**Matching a target formation energy within a set of crystals of space group Immm**

The 9 candidates are crystals of space group Immm, and the aim is a formation energy of -1.851 eV/atom within 0.070 eV/atom. Calculations use PBE in VASP 6.6.1, one candidate per run.

The candidates and their volume per atom, taken from earlier calculations:

```
candidate    volume per atom (Å³)
Zr2NbCN2                     11.9
Sc2TiN3                      10.8
Mg3Zn2O5                      9.8
NdFe10W2                     13.6
Ta2GeC                       15.3
Tb2HoNi4Ge4                  16.9
ErTm2Mg4Ni4                  19.0
ZrHf3Se8                     26.5
Co2PdSi6                     13.9
```

Among crystals of space group Immm, a larger volume per atom has mostly gone with a higher formation energy in earlier results. The choice is guided by this. ErTm2Mg4Ni4 is calculated first. Its formation energy comes out as -0.093 eV/atom. Above target, so the next candidate has a smaller volume per atom: Mg3Zn2O5 at 9.8 Å³, giving -2.156 eV/atom. The last two results, joined by a straight line, point to a volume per atom of about 11.2 Å³. Nearest among those left is Sc2TiN3 (10.8 Å³), which gives -1.855 eV/atom. With this, a crystal matching the target of -1.851 eV/atom is identified. The search ends here.